# Determination of the biaxial strain in the (001) plane at which BaSrHfSnO6 (P4_2/mmc) attains a prescribed band gap

The task is to find the biaxial strain in the (001) plane at which the band gap of BaSrHfSnO6 (P4_2/mmc) reaches 3.89 eV, within 0.07 eV. This is answered by calculations with PBEsol in Quantum ESPRESSO 7.5. Only the settings -4.5, -3, -1.5 and 0 % are available for the runs.

A first run is made at 0 %. It gives 3.41 eV.

The first run, at the extreme setting, gave a value that was too low, which leaves only one direction open. The run at −1.5 % comes next and yields 3.77 eV.

The direction was correct but the step was insufficient. At −4.5 %, further along, the result is 4.42 eV.

The target lies between the results at −4.5 % and −1.5 %, so the next run is made at −3 %, which lies between them. It gives 4.10 eV.

The search ends without a setting that reaches 3.89 eV within the tolerance. Between the neighbouring settings −3 % and −1.5 % the target is crossed, but neither result is close enough. Of the two, −1.5 % comes closest with 3.77 eV. Interpolating linearly gives about −2.0 %.